Search among 11 crystals of four elements for a bulk modulus of 110.2 GPa, tolerance 6.0 GPa. Each candidate run separately with PET-OMAD-S in UPET. Each candidate already has a calculated volume per atom. The values are below.

```
candidate	structure	volume per atom (Å³)
MgZnAl4O8	F-43m	9.5
LiAlPI	R3m	25.3
ScTaCd2As2	F222	18.4
Nb3AlPtMo3	R3	16.0
GaIn3SbAs3	Pm	28.3
Y3Mg3Ag2Hg	Amm2	22.8
InAuPdSb	P3m1	21.0
AlWAsC	P3m1	16.1
CaGaSnH	P3m1	19.5
AlBAsN	R3m	12.4
Al6SbAs4P	P3m1	23.4
```

We pick using a trend seen before in crystals of four elements. Those with a larger volume per atom mostly have a lower bulk modulus. The trend is not assumed beyond crystals of four elements.

First candidate: GaIn3SbAs3. Bulk modulus: 50.2 GPa.

This is below the target, so a crystal with a smaller volume per atom is next: Al6SbAs4P, with 23.4 Å³. It gives 66.4 GPa.

Linear estimate: volume per atom near 10.2 Å³. Nearest remaining candidate is MgZnAl4O8, at 9.5 Å³. Got 190.1 GPa.

From the last two results, a straight line points to a volume per atom of about 18.5 Å³. Ran ScTaCd2As2 (18.4 Å³): 107.9 GPa.

This crystal is the one we wanted. Search done after four runs.